We search for the strain along [010] under uniaxial stress that brings the volume per atom of TiW4 (C2/m) to 15.997 Å³ within 0.006 Å³, using PBE in VASP. The available runs cover -2.25, -1.5, -0.75 and 0 % and no settings in between.

At 0 %, the first run yields 16.085 Å³.

The current result is too high, and stretching a crystal usually gives it more volume. The search therefore tries -1.5 % next and obtains 16.000 Å³.

That meets the target of 15.997 Å³ within the tolerance, and the search stops.